It is asked which of 8 crystals of three elements has a band gap of 0.885 eV, within 0.080 eV. The band gap is calculated with PBEsol+D3 in GPAW for one candidate at a time. Prior to these calculations, the structures had been relaxed with HSE06+D3.

For all candidates the mean atomic mass is known in advance. The values are given in the following table.

```
candidate   structure  mean atomic mass (u)
Sb3As5Se12         Pm                  84.4
GaHgCl4           P-1                  68.7
AlSbI6           C2/m                 113.8
Ga8Se5S3         P3m1                  65.6
AlSbBr6          C2/m                  78.5
AlIn2Se3           P1                  82.3
Bi2S2O         P4/nmm                  99.6
AsOF               Cc                  36.6
```

In earlier results for crystals of three elements, the band gap mostly falls as the mean atomic mass rises, a higher mean atomic mass going with a smaller band gap. This trend guides the selection. The search begins with AsOF, and its band gap is found to be 4.167 eV. A crystal with a higher mean atomic mass is needed because the last value is too high. The choice falls on Bi2S2O (mean atomic mass 99.6 u), which gives 0.862 eV. The result lies within the tolerance of the target, so this is the crystal that was looked for, and the search is concluded after two runs.